The question addressed is which pressure gives ZrAl4C4 (P-3m1) a density of 3.89 g/cm³ to within 0.02 g/cm³. The answer comes from a series of PBE calculations in the unnamed code. Runs are possible only at the following settings: 0, 4, 8, 12 and 16 GPa.

A first calculation at 0 GPa yields 3.82 g/cm³. It is known that pressure raises the density. With the value so far too low, the workflow continues on the side this indicates and calculates 8 GPa, which yields 3.98 g/cm³.

A linear estimate based on the last two runs gives about 3.5 GPa, and the run at the nearest available setting, 4 GPa, results in 3.90 g/cm³. The value is close enough to the target, and the workflow ends the search at this point.